How to set the biaxial strain in the (001) plane so that Fe4Ni (Fmmm) reaches a chosen strain normal to the plane

We want the biaxial strain in the (001) plane at which Fe4Ni (Fmmm) has a strain normal to the plane of 0.759 %, give or take 0.200 %. The runs below use PBEsol in VASP. You can't pick an arbitrary value here. Runs are possible only at -2, -1, +1 and +2 %.

The run at −2 % is the starting point, and it yields 1.557 %. The value so far is too high. Since a crystal that is stretched in a plane usually gets thinner across it, the next setting to try is +1 %, and that gives −0.781 %. A linear estimate from the last two runs says about −1.0 %. So the next run is at −1 %, the nearest available, giving 0.772 %. That is within the tolerance, so the search stops here.